Candidates: 15 crystals that contain gallium. Target band gap: 0.557 eV, within 0.100 eV. Method: SCAN in GPAW 26.7.0, one candidate at a time. These calculations start from structures relaxed with r2SCAN. The table below gives the known mean atomic mass of each candidate.

| candidate | mean atomic mass (u) |
|---|---|
| AlGaB4N6 (Pm) | 18.67 |
| LiMgGa2 (P2/m) | 42.67 |
| LuGa3 (Cu3Au type) | 96.03 |
| Ga5AsP4 (Cm) | 54.74 |
| Al4GaP4N (Imm2) | 31.56 |
| Al2Ga3InAs6 (P3m1) | 68.96 |
| Ga3In3As5P (Pmm2) | 79.93 |
| Ga3AsP2O12 (C2) | 29.89 |
| AlGaInN3 (Cm) | 42.26 |
| GaAuPd2Sn (P3m1) | 119.65 |
| GaInSe2 (I222) | 85.62 |
| GaInS2 (I222) | 62.17 |
| Sc2Al2GaN5 (C2/m) | 28.36 |
| GaP (zinc blende) | 50.35 |
| Ga2In4Sb3As3 (P-4m2) | 99.06 |

Among crystals that contain gallium, a higher mean atomic mass mostly goes with a smaller band gap. Earlier results show this. The choice of candidate follows it.

Candidate one is LuGa3. Result: 0.000 eV. The value lies below the target. A candidate with a lower mean atomic mass is needed. GaInSe2, at 85.62 u, gives 0.245 eV. Fitting a straight line to the last two points gives a mean atomic mass of about 72.36 u. Al2Ga3InAs6, at 68.96 u, is the nearest match left. It yields 0.536 eV. This crystal fits the requirement. No further candidates are needed.